### Selection of crystals of space group R3m by maximum zone-centre phonon frequency without LO shift

Among 11 crystals of space group R3m, one with a maximum zone-centre phonon frequency without LO shift of 216.9 cm⁻¹, within 20.0 cm⁻¹, was sought. Each candidate was calculated in turn with PBEsol in Quantum ESPRESSO 7.5.

The table below lists the volume per atom of the candidates, taken from earlier calculations.

```
candidate  volume per atom (Å³)
ScAl2GaN4                   9.3
YGaN2                      14.6
MgHgTe2                    34.0
MgGeN2                     12.0
GeSnSeS                    22.8
LiCoSeO                    12.3
B2SbAs                     15.8
AlTlSeS                    21.8
Y2ScInN4                   13.0
GaCdSbSe                   28.2
MgScGaO4                   11.2
```

The choice of the next candidate was guided by earlier results for crystals of space group R3m: in these, a larger volume per atom was mostly found together with a lower maximum zone-centre phonon frequency without LO shift.

First, AlTlSeS was calculated, giving 362.0 cm⁻¹. This was too high, so a crystal with a larger volume per atom came next: GaCdSbSe, with a volume per atom of 28.2 Å³. It gave 223.4 cm⁻¹. This crystal met the target of 216.9 cm⁻¹ and was therefore the one sought.